Target: a formation energy of -0.6897 eV/atom, within 0.0400 eV/atom, from a pool of 12 crystals that contain niobium. Each run covers one candidate, using PET-OMAD-S in UPET.

For each candidate, the mean nearest-neighbour distance from earlier calculations is as follows.

\begin{tabular}{lr}
\hline
candidate & mean nearest-neighbour distance (Å) \\
\hline
TaNbRe2Si8 (P-1) & 2.62 \\
TiNbGe2 (Cmmm) & 2.59 \\
HfNb3Si4 (Pmmm) & 2.60 \\
TiNbN2 (C2/m) & 2.13 \\
YNbV5Sn6 (Cmm2) & 2.78 \\
Hf2Nb2MoN5 (I4mm) & 2.17 \\
Nb6C5 (C2/m) & 2.14 \\
HfNb2CN2 (P3m1) & 2.21 \\
Zr2Nb3CN4 (Immm) & 2.20 \\
Hf4Ta5NbSi6 (P3) & 2.63 \\
Ta2Nb3P5 (Amm2) & 2.52 \\
TaNbN2 (Pmm2) & 2.21 \\
\hline
\end{tabular}

Earlier results for crystals that contain niobium show that those with a larger mean nearest-neighbour distance mostly have a higher formation energy. This guides the choice of candidates.

Starting from Zr2Nb3CN4, the calculated formation energy is -1.3405 eV/atom. Below target, so we choose a larger mean nearest-neighbour distance. Ta2Nb3P5 (2.52 Å) gives -1.0660 eV/atom. The value lies below the target. Next is YNbV5Sn6, whose mean nearest-neighbour distance of 2.78 Å is larger, and it gives -0.2976 eV/atom. The linear estimate from the last two results is a mean nearest-neighbour distance of about 2.65 Å. Hf4Ta5NbSi6, with 2.63 Å, is nearest among those left and gives -0.6871 eV/atom. Here the search ends, since this is the crystal that was looked for.